Among 11 films that contain selenium, which has an electron affinity of 3.82 eV, within 0.03 eV? To find out, we calculated the electron affinity of one candidate at a time with LDA in GPAW. All structures were taken from an earlier relaxation with PBE. Below, the candidates are listed together with their band gap from earlier calculations.

| candidate | crystal structure | film | band gap (eV) |
|---|---|---|---|
| Sn3Te2Se(11-20) | P-3m1 | 8.9 Å | 0.591 |
| ZnBe3TeSe2S(010) | Cm | 3.8 Å | 1.739 |
| SnPbSeS(11-20) | R3m | 8.5 Å | 0.972 |
| MgPbTeSe(11-20) | R3m | 8.5 Å | 1.498 |
| CdHgSeS(11-20) | R3m | 8.6 Å | 0.901 |
| Cd2SeS(11-20) | R-3m | 4.0 Å | 0.972 |
| Ge3TeSeS(010) | Cm | 6.0 Å | 0.926 |
| CdPbTeSe(11-20) | R3m | 4.4 Å | 1.942 |
| SiSe2(110) | I-42d | 8.5 Å | 1.797 |
| Mg3TeSeS(11-20) | P3m1 | 8.6 Å | 2.142 |
| Ge2Sn2Te3Se(010) | Cm | 10.8 Å | 0.586 |

The choice is guided by earlier results for films that contain selenium: those with a larger band gap mostly have a smaller electron affinity. For the first candidate, Cd2SeS(11-20), the calculation yields an electron affinity of 4.61 eV. This is too high, so the next candidate should have a larger band gap. We chose CdPbTeSe(11-20), with a band gap of 1.942 eV, which gives 3.41 eV. From the last two results, a straight line suggests a band gap of about 1.611 eV. The nearest candidate still available is MgPbTeSe(11-20), with 1.498 eV, and its result is 3.82 eV. This crystal satisfies the target of 3.82 eV, which ends the search.